**Matching a target effective hole mass within crystals of two elements**

Search among 11 crystals of two elements for an effective hole mass of 1.23 mₑ within 0.04 mₑ, calculating one candidate at a time with rSCAN in VASP. Earlier calculations give the minimum direct gap of each candidate:

| candidate | structure | minimum direct gap (eV) |
|---|---|---|
| HfO2 | rutile | 4.5 |
| SrCl2 | fluorite | 6.0 |
| Si3N4 | P6_3/m | 5.2 |
| InP | zinc blende | 1.0 |
| AlAs | wurtzite | 2.3 |
| RuAs2 | Pnnm | 0.9 |
| CaCl2 | fluorite | 5.3 |
| BeSe | zinc blende | 5.0 |
| BaSe | rock salt | 2.6 |
| CaSe | rock salt | 3.4 |
| BaCl2 | fluorite | 6.1 |

In earlier results for crystals of two elements, the effective hole mass is mostly larger when the minimum direct gap is larger. This is used to pick candidates.

1. Run 1 is BeSe, with effective hole mass at 0.37 mₑ.
2. That is too low, so the next candidate has a larger minimum direct gap: BaCl2, with 6.1 eV. It gives 1.24 mₑ.

This crystal meets the target of 1.23 mₑ within tolerance. Search ends.